We want the pressure that brings the lattice parameter c of GePb2C (P3m1) to 25.2738 Å, give or take 0.0200 Å. Calculations with rev-vdW-DF2, run in Quantum ESPRESSO 7.5, are used to find it. The set-up allows 0, 1, 2 and 4 GPa only, so any answer has to come from one of these.

First run at 0 GPa: 25.4930 Å.

1 GPa was chosen next because pressure usually shortens the lattice parameters and the last value was too high. It comes out at 25.3495 Å.

Right direction, too short a step. Moving on to 4 GPa gives 25.0240 Å.

A straight line through the last two runs reaches the target at about 1.7 GPa. The nearest setting available is 2 GPa, which gives 25.2296 Å.

Closing this one unmatched. 2 GPa is the closest result (25.2296 Å), but like its neighbour it sits outside the tolerance. Since 25.2738 Å lies between the results for 1 GPa and 2 GPa, a straight-line estimate puts it at about 1.6 GPa.